### Finding the biaxial strain in the (010) plane at which Si2GeO6 (C2) reaches a given band gap

The task is to determine at which biaxial strain in the (010) plane the band gap of Si2GeO6 (C2) comes to 4.318 eV within 0.010 eV. Each run is a PBE calculation in VASP. The setting cannot be varied freely here, because results can be obtained at 0, +1.2, +2.4 and +3.6 % and at no other values.

At 0 %, the starting point, the result is 4.379 eV. The value from the first run, made at an extreme setting, is too high. Because no setting lies further out on that side, the search must turn toward the others, and the next run, with +1.2 %, gives 4.322 eV. That is close enough to 4.318 eV to meet the tolerance, and the search is therefore finished.